This section seeks the biaxial strain in the (10-10) plane at which Ni3SeO6 (R3) attains a density of 5.76 g/cm³, to within 0.01 g/cm³, using PET-OMat-S as implemented in UPET. Calculations are available only at -0.5, 0, +0.5 and +1 %, so the answer can be given only in terms of these settings.

The search begins at 0 %, where the calculation yields 5.80 g/cm³. It is established that stretching a crystal usually lowers its density. As the value found up to this point is too high, the search continued at +1 %, where the calculation gave 5.72 g/cm³. From a straight line through the last two results, the target should be reached at about +0.50 %, and the run at the nearest available setting, +0.5 %, yields 5.76 g/cm³. The result is thus within the tolerance, which concludes the search after three runs.